We want the strain along [1-100] under uniaxial stress at which HfSe2 (CdI2 type) has a uniaxial stress of -2.031 GPa, to within 0.200 GPa. The runs use r2SCAN+D3(BJ) in the unnamed plane-wave code. The available settings are -1.6, -0.8, +0.8 and +1.6 %. There are no runs at any other setting.

Starting point: -0.8 %, which gives -0.969 GPa. Current value: too high. The physics says that more stretching needs more tensile stress, so the next setting is -1.6 %, and it yields -1.957 GPa. Inside the tolerance. The search finishes after two runs.